Tuning of the volume per atom of Cu3N (Pm-3m) by pressure

At which pressure does the volume per atom of Cu3N (Pm-3m) come to 13.57 Å³, within 0.04 Å³? This is answered by PBEsol calculations carried out in the unnamed plane-wave code. The settings available for runs are limited to -2, -1, 0, 0.9, 2.1, 4.5, 9, 15, 22.5 and 30 GPa.

Starting at 0 GPa, the result is 13.34 Å³. It is known that pressure lowers the volume per atom. With the current value too low, -1 GPa was therefore chosen next, and 13.44 Å³ was obtained.

A straight line through the last two runs reaches the target at about -2.30 GPa. The nearest available setting is -2 GPa, which gives 13.55 Å³. This result lies within the tolerance of the target value, so no further runs were made.

Listed below are all of the runs mentioned, in the order in which they were performed.

| pressure (GPa) | volume per atom (Å³) |
|---|---|
| 0 | 13.34 |
| -1 | 13.44 |
| -2 | 13.55 |